The electron affinity of films with (11-20) faces: a targeted search

The aim is to find, among 11 films with (11-20) faces, a crystal whose electron affinity is 2.583 eV to within 0.080 eV. Candidates were calculated one after another using PBE in SIESTA 5.4.2. Before these calculations, all structures were relaxed with PBEsol. The band gap of each candidate is known from earlier calculations and is listed in the table below.

```json
[
  {"candidate": "Sc2O3(11-20)", "crystal structure": "R-3", "film": "10.7 Å", "band gap (eV)": 3.749},
  {"candidate": "GaInBi2(11-20)", "crystal structure": "P3m1", "film": "6.9 Å", "band gap (eV)": 0.301},
  {"candidate": "Ga3As2P(11-20)", "crystal structure": "P3m1", "film": "3.9 Å", "band gap (eV)": 1.720},
  {"candidate": "GaInSbN(11-20)", "crystal structure": "R3m", "film": "3.9 Å", "band gap (eV)": 1.571},
  {"candidate": "AlGa3AsP3(11-20)", "crystal structure": "R3m", "film": "5.8 Å", "band gap (eV)": 0.347},
  {"candidate": "MgTiAu2Ge2(11-20)", "crystal structure": "R3m", "film": "4.3 Å", "band gap (eV)": 0.245},
  {"candidate": "Cd2Pb3Te4Se(11-20)", "crystal structure": "R-3m", "film": "6.6 Å", "band gap (eV)": 0.235},
  {"candidate": "In3As2P(11-20)", "crystal structure": "P3m1", "film": "8.5 Å", "band gap (eV)": 1.157},
  {"candidate": "Cd3HgTe3Se(11-20)", "crystal structure": "R3m", "film": "6.8 Å", "band gap (eV)": 1.534},
  {"candidate": "LiNbO2(11-20)", "crystal structure": "P6_3/mmc", "film": "7.2 Å", "band gap (eV)": 0.459},
  {"candidate": "MgHgO2(11-20)", "crystal structure": "P3m1", "film": "8.4 Å", "band gap (eV)": 1.035}
]
```

Within films with (11-20) faces, the band gap and the electron affinity have mostly moved in opposite directions in earlier results, those with a larger band gap having a smaller electron affinity. The next candidate is chosen accordingly.

A first calculation on Cd3HgTe3Se(11-20) yields 3.581 eV. To lower the result, a candidate with a larger band gap is needed. Sc2O3(11-20), at 3.749 eV, gives 2.545 eV. The result falls within the tolerance, so this crystal is the one that was looked for, and the search ends after two runs.